Which of 8 crystals of space group P2/m has a mean nearest-neighbour distance of 2.45 Å, within 0.01 Å? We calculate the mean nearest-neighbour distance for one candidate at a time, with PBE+D3(BJ) in VASP.

The mean atomic mass is available for all candidates:

| candidate | mean atomic mass (u) |
|---|---|
| ZrSeS | 67.42 |
| TaSnTe4 | 135.01 |
| NbAlBi2Cl2 | 101.46 |
| CuAu3Sb4 | 142.69 |
| NbAlAs2Br2 | 71.59 |
| Sb4Se3S3 | 82.01 |
| HfSeS | 96.51 |
| TiSeS | 52.97 |

Earlier results for crystals of space group P2/m show that those with a higher mean atomic mass mostly have a larger mean nearest-neighbour distance. This guides the choice.

1. The first candidate is CuAu3Sb4, with a mean nearest-neighbour distance of 2.74 Å.
2. Above target. The next candidate, ZrSeS, has a lower mean atomic mass of 67.42 u and gives 2.60 Å.
3. The result is above the target, so the next candidate has a lower mean atomic mass. TiSeS, at 52.97 u, gives 2.45 Å.

With the target, 2.45 Å, met, this is the crystal sought. The search ends after three runs.